Among 8 crystals of space group P3m1, one is sought whose mean nearest-neighbour distance equals 2.1491 Å within 0.0070 Å. Each candidate is calculated in turn with PW91 in VASP 6.6.1. Each candidate's mean atomic mass is known beforehand and appears in the following table.

```
candidate,mean atomic mass (u)
LaScO3,46
TiMoN2,43
HfMoPC,79
LiInTe2,94
TaSi3C4,39
VSnPbC,97
GeSn4C3,73
NbAlW3N5,74
```

Earlier results for crystals of space group P3m1 indicate that the mean atomic mass and the mean nearest-neighbour distance mostly rise together. Candidates with a higher mean atomic mass are therefore expected to have a larger mean nearest-neighbour distance.

Starting with NbAlW3N5, the search obtains a mean nearest-neighbour distance of 2.1693 Å. The value exceeds the target. The next choice is GeSn4C3, which has a lower mean atomic mass of 73 u, and the calculation gives 2.2732 Å. Here the rule of thumb fails: GeSn4C3 moves the result away from the target. The mean atomic mass alone cannot predict the outcome, so the search proceeds. Because the last result is too high, the search moves to a crystal with a lower mean atomic mass, namely LaScO3 (46 u). The result is 2.1963 Å. This is too high, so the next candidate should have a lower mean atomic mass: TiMoN2, with 43 u. It gives 2.1476 Å. That result is within the tolerance, so this is the crystal that was sought.